This section searches 11 films with (0001) faces that contain oxygen for one whose ionisation energy is 9.27 eV, within 0.20 eV. Each candidate is calculated separately with PBEsol in GPAW 26.7.0.

For each candidate, the band gap has been determined in earlier calculations:

```
candidate       crystal structure                    film  band gap (eV)
CO2(0001)                  P3_221                   4.6 Å           5.43
Bi2O3(0001)                  R-3c                   4.6 Å           1.80
Ga2O3(0001)                  R-3c                   6.7 Å           3.14
TiZnO3(0001)                  R-3                  13.8 Å           3.09
Sc2O3(0001)                 P-3m1                  11.1 Å           3.85
ZnSnO3(0001)                  R-3                   9.4 Å           2.13
MgSnO3(0001)                  R-3                   4.7 Å           3.18
Y2Al8O15(0001)                  –  11 Å, Y at the surface           0.67
Si5Se2O8(0001)                  –  9 Å, Se at the surface           2.38
GeO2(0001)                 P3_221                  15.2 Å           3.47
ScInO3(0001)                  R-3                   4.8 Å           2.20
```

In selecting candidates, use was made of the observation that films with (0001) faces that contain oxygen with a larger band gap mostly have a higher ionisation energy, according to earlier results.

1. For the first candidate, ScInO3(0001), the ionisation energy comes out as 5.44 eV.
2. To raise the result, a candidate with a larger band gap is selected: Sc2O3(0001) (3.85 eV), giving 7.03 eV.
3. The result lies below the target, so CO2(0001), whose band gap is larger at 5.43 eV, is calculated next. It yields 9.22 eV.

This crystal is therefore the one sought.